The objective is a maximum zone-centre phonon frequency without LO shift of 271.30 cm⁻¹ for WGe2 (I4/mmm), to within 0.50 cm⁻¹, by adjusting the pressure. Each run is a PET-MAD-S 1.6 calculation in UPET 0.3.1. Only the following settings can be evaluated: 0, 1.5, 3 and 4.5 GPa.

The first run, at 0 GPa, gives 264.77 cm⁻¹. The opening run was placed at the end of the range and returned a value below the target. This leaves candidate settings on one side only. The run at 1.5 GPa follows and yields 268.20 cm⁻¹. A linear estimate from the last two runs places the target near 2.9 GPa. The run is therefore made at 3 GPa, the closest available setting, and gives 271.55 cm⁻¹. This is within the tolerance of the target, and the search ends.